The search concerns 10 films with (11-20) faces, of which one with a surface energy of 0.51 J/m² (within 0.02 J/m²) is wanted. Each surface energy is calculated separately with PET-MAD-S 1.6+D3(BJ) in UPET.

For each candidate, the mean nearest-neighbour distance from earlier calculations is shown in the table.

```
candidate         crystal structure   film  mean nearest-neighbour distance (Å)
GaInP2(11-20)                  P3m1  6.0 Å                               2.3779
ZnHgTeSe(11-20)                 R3m  8.8 Å                               2.5423
Al2SbP(11-20)                   R3m  8.2 Å                               2.4193
SrBi2O6(11-20)                P-31m  8.4 Å                               2.1069
In5As3P2(11-20)                 R3m  4.3 Å                               2.5372
AlBN2(11-20)                   P3m1  5.7 Å                               1.5415
AlBSbAs(11-20)                  R3m  5.8 Å                               2.1804
Ga5SbAs4(11-20)                 R3m  4.1 Å                               2.4293
Zn5Te3Se2(11-20)                R3m  6.3 Å                               2.4940
GaInSbAs(11-20)                 R3m  4.3 Å                               2.5112
```

Earlier results for films with (11-20) faces indicate that a larger mean nearest-neighbour distance mostly comes with a lower surface energy, and the candidates are chosen with this in mind.

Ga5SbAs4(11-20) is calculated first and yields 0.64 J/m².

As the value is too high, ZnHgTeSe(11-20) is calculated next, its mean nearest-neighbour distance being larger at 2.5423 Å. The result is 0.27 J/m².

The last two results, joined by a straight line, suggest a mean nearest-neighbour distance of about 2.4690 Å. Among those left, Zn5Te3Se2(11-20) (2.4940 Å) is closest, and it gives 0.51 J/m².

With this result, the search is concluded. This crystal meets the target.